For TaNO (C2/m), we look for the biaxial strain in the (001) plane that gives a mean nearest-neighbour distance of 1.955 Å (within 0.001 Å). Calculations with PBEsol in Quantum ESPRESSO will tell us. The available settings are 0, +1, +2 and +3 %. No values in between can be computed here.

The first run is at 0 %. It gives 1.939 Å. Physics tells us that stretching a crystal usually moves its atoms apart. The value is too low, so we step to +2 %. The result is 1.955 Å. That meets the tolerance. No further runs are needed.